# Tuning the lattice parameter a of AlBP2 (C2/m) by share of P replaced by Ge

At which share of P replaced by Ge does the lattice parameter a of AlBP2 (C2/m) come to 12.041 Å, to within 0.010 Å? Calculations with PET-OMAD-S in UPET 0.3.1 are used to find out. Permitted settings for the runs: 0, 6.25, 12.5 and 25 %.

A first calculation at 12.5 % yields 11.924 Å. The value lies below the target. To fix the direction, a further run at 0 % is made. It gives 11.808 Å.

A straight line through the last two runs reaches the target at about 25.1 %. The nearest available setting is 25 %, which gives 12.036 Å. This is within the tolerance, and the search ends.